Search over pressure for TiMoN2 (R-3m). Goal: lattice parameter c 15.0337 Å ± 0.0090 Å. Each run uses PBE in VASP 6.6.1. Runs are available only at 0, 3, 6 and 12 GPa.

Run 1 at 0 GPa yields 15.0857 Å. Pressure usually shortens the lattice parameters. With the value too high, the next run uses 6 GPa and gives 14.9942 Å.

By a linear estimate the target lies at about 3.4 GPa. The next run is at the nearest available setting, 3 GPa: 15.0392 Å. This is within tolerance. The search ends.